## Finding the pressure that gives IrO2 (rutile) a chosen lattice parameter a

PBEsol calculations in the unnamed code are used to find the pressure at which the lattice parameter a of IrO2 (rutile) equals 4.4523 Å to within 0.0010 Å. Runs are available at 0, 1.5, 3 and 4.5 GPa and at no other settings.

The search opens with a run at 0 GPa, which gives 4.4716 Å. The value obtained so far is too high. Since pressure usually shortens the lattice parameters, the next run uses 1.5 GPa, which gives 4.4622 Å.

Drawing a straight line through the last two points puts the target near 3.1 GPa. We run the closest available setting, 3 GPa, and obtain 4.4529 Å. This is within the tolerance, so the search is complete.